The task is to find the share of Nb replaced by W that gives NbAsP (C2/m) a lattice parameter a of 9.1149 Å, to within 0.0030 Å. The runs use PBE in GPAW. Calculations are available only at the following settings: 0, 8.33, 16.67 and 25 %.

The search begins at 25 %, with a result of 9.0633 Å.

Starting at an extreme setting gave a value below the target. The remaining candidates therefore all lie on one side, and 16.67 % is tried next. The result is 9.1014 Å.

The last step did not go far enough. At 8.33 % the result is 9.1148 Å.

With this value inside the tolerance, no further runs are needed.